### Finding the biaxial strain in the (0001) plane that gives HfTi2CN2 (P3m1) the wanted volume per atom

Let's find, for HfTi2CN2 (P3m1), the biaxial strain in the (0001) plane at which the volume per atom is 10.563 Å³, allowing 0.030 Å³ either way. The calculations are done with RPBE in Quantum ESPRESSO. Before guessing, remember that the setting can only be -1.2, 0, +1.2 and +2.4 %, because those are the runs we are able to do.

We start at +2.4 % and get 11.113 Å³. Here is the reasoning. The value is too high, and stretching a crystal usually gives it more volume. Following that, we pick +1.2 % and get 10.929 Å³. Drawing a straight line through these two points, the target falls at roughly -1.2 %. We go to -1.2 %, the closest setting we can use, and get 10.567 Å³. That is within the tolerance, so we stop.